**Search for a target band gap among crystals of two elements**

Among 14 crystals of two elements, a crystal with a band gap within 0.20 eV of 4.20 eV is sought. Each candidate is calculated in turn with r2SCAN0, using VASP 6.6.1. The geometries were taken from an earlier relaxation with r2SCAN. The known mean atomic mass of the candidates is as follows.

```
candidate     structure  mean atomic mass (u)
GaN            wurtzite                 41.87
AlN         zinc blende                 20.49
CdS         zinc blende                 72.23
MnF2           P4_2/mnm                 30.98
Si7Sn             I-42m                 39.41
Si5Ge3             Pmm2                 44.79
InS                Pnnm                 73.44
NiF2           P4_2/mnm                 32.23
GaS                Pnnm                 50.89
CoF2           P4_2/mnm                 32.31
MgSe          NiAs type                 51.64
Si11Ge5              Pm                 42.01
Mg2Sn      antifluorite                 55.77
GaAs           wurtzite                 72.32
```

The choice is guided by earlier results for crystals of two elements, in which a higher mean atomic mass mostly coincides with a smaller band gap.

We start with Si11Ge5, which gives 1.60 eV. Being below the target, this calls for a lower mean atomic mass. AlN, at 20.49 u, gives 5.71 eV. Joining the last two results by a straight line gives about 28.40 u as the mean atomic mass for the target. MnF2, with 30.98 u, is nearest among those left and gives 6.14 eV. Contrary to the rule of thumb, MnF2 lies further from the target. The mean atomic mass alone does not decide the result, and the search goes on. Being above the target, this calls for a higher mean atomic mass. GaN, at 41.87 u, gives 4.15 eV. This result lies within the tolerance, so this crystal is the one looked for.